NaBr (rock salt): the pressure required for a prescribed band gap

Calculations at the HSE06 level in VASP 6.6.1 were used to locate the pressure at which NaBr (rock salt) attains a band gap of 5.8 eV, to within 0.1 eV. All calculations were carried out on structures that had been relaxed beforehand using PBE. Runs can be carried out only at 0, 2, 4, 6 and 8 GPa, with no intermediate settings.

Starting at 0 GPa, we obtain 5.3 eV.
With the first run placed at one end of the range of settings and its result too low, all remaining candidates lie on a single side. Among them, 2 GPa comes next, and it gives 5.5 eV.
This moves toward the target without reaching it, and the next run, further on at 6 GPa, yields 6.0 eV.
A straight line through the last two runs reaches the target at about 4.4 GPa. The nearest available setting is 4 GPa, which gives 5.8 eV.
This value is within the tolerance, so the search ends after four runs.